This section determines the shear strain between [0001] and [11-20] at which CdS (wurtzite) has a minimum direct gap of 2.367 eV, within 0.004 eV, using GLLB-SC in GPAW 26.7.0. Geometries come from an earlier relaxation with HSE06. For this search, the permitted settings are 0, +1.5, +3 and +4.5 % and no others.

The search begins at 0 %, which gives 2.384 eV. A value that is too high, from a first run at an extreme setting, leaves settings on one side only. Next in line was +1.5 %, which gave 2.367 eV. The target of 2.367 eV is met within the tolerance, and no further runs are needed.